### Setting the biaxial strain in the plane normal to [001] to hit a target volume per atom for Te (P3_121)

I looked for the biaxial strain in the plane normal to [001] at which Te (P3_121) has a volume per atom of 38.29 Å³, within 0.08 Å³. The runs used r2SCAN in the unnamed code. We can only run it at -2.56, -2.35, 0, +0.17, +0.61, +1.64, +3.38, +3.71 and +3.84 %.

The starting point was -2.35 %, which gave 35.22 Å³.

So far the value is too low. Since stretching a crystal usually gives it more volume, the next setting should be +0.61 %. It gives 36.77 Å³.

A linear estimate from the last two runs puts the target near +3.51 %. I used +3.38 %, the closest setting available. The result was 38.26 Å³.

This lies within the tolerance of the target. The search took three runs.